**Locating the strain along [001] under uniaxial stress at which CdS (zinc blende) attains a target transverse strain**

Objective: the strain along [001] under uniaxial stress at which CdS (zinc blende) has a transverse strain of -0.4 %, to within 0.1 %. Method: r2SCAN as implemented in GPAW 26.7.0. Calculations are available only at the following settings: -2, -1, +1 and +2 %.

At -2 %, the initial calculation yields 0.9 %. The current value is too high. Since a crystal that is stretched in one direction usually shrinks across it, the next run uses +1 % and gives -0.4 %. As this is within tolerance of the target value, no further runs are needed.